# Finding the right biaxial strain in the (001) plane for a chosen in-plane stress in MgAuSb (half-Heusler)

At which biaxial strain in the (001) plane does the in-plane stress of MgAuSb (half-Heusler) reach −0.9 GPa, within 0.2 GPa? Calculations with HSE06 in VASP 6.6.1 can answer this. Runs were possible at a fixed set of settings only. These were -2, -1, +1 and +2 %.

We start at −2 %. The result is −1.7 GPa. The current value is too low. Here the physics helps, since more stretching needs more tensile stress. The next setting is therefore +1 %. It gives 0.9 GPa. Draw a straight line through the last two points. It reaches the target near −1.1 %. At −1 %, the nearest option, the result is −0.8 GPa. This is close enough to the target of −0.9 GPa. The search stops after three runs.